At which biaxial strain in the (10-10) plane does the density of Ti2MnNiO6 (R3) reach 4.900 g/cm³, within 0.008 g/cm³? We answer this with r2SCAN calculations in the unnamed code. The choice of settings is limited to -3, -2, -1 and 0 %.

A first run at -1 % returns 4.960 g/cm³.

The value so far is too high. Since stretching a crystal usually lowers its density, the next run uses 0 %. It gives 4.904 g/cm³. This falls within the tolerance. The search is complete after two runs.